The question is which of 12 films with (11-20) faces has a surface energy of 0.66 J/m², within 0.08 J/m². The surface energy is calculated for one candidate at a time with PET-OMAD-S in UPET 0.3.1.

For each candidate, the mean nearest-neighbour distance is known from previous calculations and is shown below.

| candidate | crystal structure | film | mean nearest-neighbour distance (Å) |
|---|---|---|---|
| Zn4CdTe5(11-20) | R3m | 8.7 Å | 2.610 |
| Ge4SnTe2S3(11-20) | R3m | 4.0 Å | 2.522 |
| Pb2TeS(11-20) | R-3m | 4.4 Å | 2.786 |
| AlBAs2(11-20) | R3m | 12.8 Å | 2.158 |
| VMoN2(11-20) | P-6m2 | 7.1 Å | 1.991 |
| NbMoN2(11-20) | P-6m2 | 4.3 Å | 2.064 |
| Ga2InBiSb2(11-20) | P3m1 | 4.5 Å | 2.664 |
| Mg2CdHgTe4(11-20) | P3m1 | 9.2 Å | 2.750 |
| Al4CuPt(11-20) | R-3m | 4.1 Å | 2.436 |
| Ge2SnTe2Se(11-20) | P3m1 | 4.2 Å | 2.695 |
| AlAg(11-20) | R-3m | 10.2 Å | 2.719 |
| GaInP2(11-20) | P3m1 | 8.1 Å | 2.380 |

For films with (11-20) faces, earlier results show that the surface energy is mostly lower where the mean nearest-neighbour distance is larger, so the search follows that trend.

First up is Ge4SnTe2S3(11-20), with a result of 0.22 J/m². That is too low, so the next candidate should have a mean nearest-neighbour distance that is smaller: GaInP2(11-20), with 2.380 Å. It gives 0.64 J/m². This is the one we were after, which ends the search after two runs.